We searched for the thickness of a film with (11-20) faces that brought the electron affinity of GaAlN2 (P3m1) to 3.46 eV, to within 0.02 eV, using HSE06@PBE calculations in GPAW 26.7.0. All crystal structures had been relaxed beforehand using PBEsol. Only a fixed set of settings was available for the simulations: 4.7, 6.3, 7.9 and 9.4 Å.

Starting at 9.4 Å, the calculation returned 3.08 eV.

An extreme setting opened the search and produced a value below the target. The next step therefore went the only way left, to 7.9 Å, where the result was 3.15 eV.

Since the last step had not gone far enough, a run at 4.7 Å followed. It gave 3.47 eV.

This matched 3.46 eV closely enough, and the search was complete.